**Finding the pressure that gives GeO2 (rutile) a chosen bulk modulus**

We seek the pressure at which GeO2 (rutile) has a bulk modulus of 244 GPa, to within 2 GPa, and we use PBEsol in Quantum ESPRESSO to find it. The setting must come from the list 0, 1.5, 3 and 6 GPa, as these are the only values at which a run is possible.

A first calculation at 6 GPa returns 261 GPa. With the first run at the outermost setting and its value too high, all remaining settings lie on a single side. The calculation therefore continues with 3 GPa, which yields 245 GPa. The value falls within the tolerance, which concludes the search.